This search targets a strain normal to the plane of 1.3 %, within 0.1 %, for SnO2 (P4_2/mnm). The variable is the biaxial strain in the (001) plane, and rigid-ion Morse calculations in LAMMPS 22 Jul 2025 supply each value. We restrict the runs to -2, -1, +1 and +2 %, and no intermediate settings are computed.

Starting at -1 %, we find 0.6 %.

The current result is too low, and a crystal that is stretched in a plane usually gets thinner across it. The next run therefore uses -2 % and yields 1.3 %.

This value, 1.3 % at -2 %, meets the target, and the search stops.